## Search among films with (100) faces for a given ionisation energy

This search looked for a crystal among 8 films with (100) faces whose ionisation energy came to 5.1 eV within 0.1 eV, calculating each candidate in turn with PBE in the unnamed plane-wave code.

Values of the band gap, taken from earlier calculations, were available for all candidates and are listed below.

| candidate | crystal structure | film | band gap (eV) |
|---|---|---|---|
| Mg4Zn3O7(100) | C2/m | 9.5 Å | 1.6 |
| Ga2InAs3(100) | Imm2 | 10.2 Å | 0.8 |
| BiSbSe3(100) | Pnma | 5.8 Å | 0.9 |
| BaZrO3(100) | I4/mcm | 9.0 Å | 3.6 |
| Y2ScInN4(100) | I4/mmm | 7.2 Å | 0.2 |
| BaCdPF(100) | P4/nmm | 10.9 Å | 1.0 |
| SnSiO4(100) | P-42_1m | 6.8 Å | 2.1 |
| Li3PSe2S2(100) | P-42_1m | 15.4 Å | 1.9 |

In earlier results for films with (100) faces, those with a larger band gap had mostly shown a higher ionisation energy. The candidates were selected on this basis.

Calculation began with BaCdPF(100), whose ionisation energy came out at 3.7 eV. The value lay below the target. SnSiO4(100), with a larger band gap of 2.1 eV, was calculated next and gave 7.7 eV. Following a straight line through the two latest results, the target lay at a band gap of about 1.4 eV. Mg4Zn3O7(100), at 1.6 eV, was the nearest of those left and gave 4.4 eV. A straight line through the last two results put the target at a band gap of about 1.7 eV. Of the remaining candidates, Li3PSe2S2(100) (1.9 eV) came nearest and gave 5.9 eV. After four runs, the search was closed with no crystal found. The guiding rule and the earlier results placed the band gap of the wanted crystal between 1.6 eV and 1.9 eV. No candidate left to try lay in this interval. The nearest value obtained was 4.4 eV, for Mg4Zn3O7(100).